So for Cs2Li2SiO4 (P-1), we're looking for the share of Li replaced by Na where the Debye temperature comes out at 230.7 K, within 3.0 K. The runs are MACE-MPA-0, done in MACE. We can't pick any setting we like. We can run at 25, 50, 75 and 100 %, and only there.

First run: 25 %. Result: 252.8 K.

Too high at the extreme setting. So we can drop that end and look only the other way. 50 % is next. The result is 232.0 K.

That is within the tolerance. We stop here.